**Choice of share of Si replaced by Sn to reach a specified volume per atom for ZrSi3O8 (Fmm2)**

The question addressed here is which share of Si replaced by Sn gives ZrSi3O8 (Fmm2) a volume per atom of 27.9 Å³, to within 0.5 Å³. Runs are carried out with rigid-ion Morse in LAMMPS. It should be borne in mind that the workflow permits runs at 0, 33.3, 66.7 and 100 % alone.

The first run, at 100 %, gives 31.2 Å³. Next is 33.3 %, which gives 24.2 Å³. It was chosen because the first run, at an extreme of the range, gave a value above the target, so only one side of the range was left to search. Fitting a straight line to the last two results puts the target at roughly 69 %. The closest setting that can be used is 66.7 %, and it gives 27.6 Å³. The target is reached to within tolerance, and the search ends.

For reference, the runs are summarised below in the sequence in which they were made.

```
share replaced (%),volume per atom (Å³)
100,31.2
33.3,24.2
66.7,27.6
```